This entry records a search for the shear strain between [11-20] and [0001] at which MgZnSe2 (R-3m) attains a mean nearest-neighbour distance of 2.603 Å to within 0.003 Å, using PBEsol in VASP. Calculations for this entry are available only at 0, +1.12, +2.25 and +3.38 %.

A first calculation at 0 % returns 2.665 Å. Too high at the extreme setting, so the next run moves inward. At +2.25 % the result is 2.625 Å. A straight line through the last two runs reaches the target at about +3.5 %. The nearest available setting is +3.38 %, which gives 2.604 Å. With this the result falls inside the tolerance, so no further runs are needed.